**Searching crystals that contain arsenic for a crystal with a wanted maximum zone-centre phonon frequency without LO shift**

We search 12 crystals that contain arsenic for one with a maximum zone-centre phonon frequency without LO shift of 370.5 cm⁻¹ (to within 20.0 cm⁻¹), calculating candidates one by one with PET-MAD-S 1.6+D3(BJ) in UPET 0.3.1. The table below gives the known mean atomic mass of every candidate.

```json
[
  {"candidate": "Ga3In3Sb2As4 (Cm)", "mean atomic mass (u)": 91.40},
  {"candidate": "AlGaInAs3 (P3m1)", "mean atomic mass (u)": 72.72},
  {"candidate": "SbAsI6 (R3)", "mean atomic mass (u)": 119.76},
  {"candidate": "AlGa4Sb3AsP (Cm)", "mean atomic mass (u)": 77.71},
  {"candidate": "Ga2InSbAs2 (P3m1)", "mean atomic mass (u)": 87.64},
  {"candidate": "MoAsF (R3m)", "mean atomic mass (u)": 63.29},
  {"candidate": "SbAsTe2S (R3m)", "mean atomic mass (u)": 96.79},
  {"candidate": "Al4GaAs5 (Imm2)", "mean atomic mass (u)": 55.23},
  {"candidate": "Ga3In2SbAs4 (I-4m2)", "mean atomic mass (u)": 86.03},
  {"candidate": "Al2BAsN4 (Cm)", "mean atomic mass (u)": 24.47},
  {"candidate": "ScAg2AsS4 (P2/m)", "mean atomic mass (u)": 57.98},
  {"candidate": "CaAlAsO (P6_3mc)", "mean atomic mass (u)": 39.50}
]
```

In earlier results for crystals that contain arsenic, candidates with a higher mean atomic mass were mostly those with a lower maximum zone-centre phonon frequency without LO shift. This informs which one we try next. We start with CaAlAsO, which gives 808.4 cm⁻¹. The value is above the target. The next candidate should have a higher mean atomic mass. Ga2InSbAs2 has 87.64 u, and it gives 254.9 cm⁻¹. Fitting a straight line to the last two results gives a mean atomic mass near 77.59 u. Running AlGa4Sb3AsP, at 77.71 u, yields 345.1 cm⁻¹. The last two results point, on a straight line, to a mean atomic mass of about 74.91 u. The nearest remaining crystal is AlGaInAs3, with 72.72 u, giving 369.8 cm⁻¹. This crystal is the one we were looking for, and the search ends here after four runs.